Goal of this workflow: among 15 crystals that contain silicon, find one whose minimum direct gap is within 0.200 eV of 1.627 eV. The candidates are calculated one at a time in GPAW at the PBE+D3 level. Structure relaxation was done in an earlier step, using PBEsol. The following table gives the mean atomic mass of each candidate, known before the search starts.

```
candidate,structure,mean atomic mass (u)
SiGeSn2O8,P3,39
Si2N2O,Cmc2_1,20
SiO2,P6_422,20
Si3CO8,C2,19
Si3SnO8,C2,28
SiGeSnO6,P2,35
ZnSiN2,P3m1,30
SiSnS4,C2,46
Si2GeO6,C222,25
Si3GeO8,C2,24
SiO2,P4_12_12,20
SiSnSe4,C2,77
Si3N2O3,Cmc2_1,20
SiO2,P6_222,20
SnSiO4,Pmn2_1,35
```

Earlier results for crystals that contain silicon show that those with a higher mean atomic mass mostly have a smaller minimum direct gap. This guides which candidate to try next.

The first candidate is SiO2 (P4_12_12), and its minimum direct gap comes out at 6.003 eV.

Too high, so we pick a candidate with a higher mean atomic mass. SiSnS4 has 46 u and gives 1.666 eV.

The result lies within the tolerance, which makes this crystal the answer.